Target: a formation energy of -0.3796 eV/atom for Si2As2O (Cmc2_1), within 0.0200 eV/atom. Setting varied: share of Si replaced by Ge. Method: PBEsol in VASP. Values are available at 0, 25, 50, 75 and 100 %. Other settings have no entries.

Run 1 is at 25 %. The result is -0.6156 eV/atom. The result is below the target. A second run at 75 % shows the direction. It gives -0.4566 eV/atom. A straight line through the last two runs reaches the target at about 99 %. The nearest available setting is 100 %. It gives -0.3739 eV/atom. This is within the tolerance. The search ends here.